Using MACE-MPA-0 in MACE, candidates from 9 crystals of space group Pnnm are calculated one after the other until one has a minimum optical phonon frequency within 3 cm⁻¹ of 116 cm⁻¹.

Known mean nearest-neighbour distances of the candidates, taken from earlier calculations:

| candidate | mean nearest-neighbour distance (Å) |
|---|---|
| CuAuSn2 | 2.7159 |
| LaAuS2 | 2.4783 |
| FeTe2 | 2.5234 |
| RuAs2 | 2.4544 |
| FeS2 | 2.2187 |
| CoPdSn2 | 2.6442 |
| MgSi2B2 | 2.1062 |
| CoNiSn2 | 2.5962 |
| FeSe2 | 2.3539 |

Earlier results for crystals of space group Pnnm show that those with a larger mean nearest-neighbour distance mostly have a lower minimum optical phonon frequency. This guides the choice among the candidates.

1. A first calculation on CuAuSn2 returns 25 cm⁻¹.
2. Since this falls short, a candidate with a smaller mean nearest-neighbour distance is chosen: FeSe2 (2.3539 Å), which returns 113 cm⁻¹.

This is the crystal we were looking for, so the search stops here.